Using VASP with PBE, we search for the thickness of a film with (110) faces at which the mean nearest-neighbour distance of GaAs (zinc blende) equals 2.474 Å, allowing 0.001 Å. Runs can be performed at 4.1, 8.1, 12.2 and 16.3 Å, but not at any intermediate setting.

The first calculation, at 16.3 Å, yields 2.477 Å. Starting from an extreme setting, the first result came out too high. This leaves the settings on one side only, and the next run, with 8.1 Å, yields 2.470 Å. We narrow the range between 8.1 Å and 16.3 Å with a run at 12.2 Å, which gives 2.474 Å. The result falls within the tolerance, and no further runs are needed.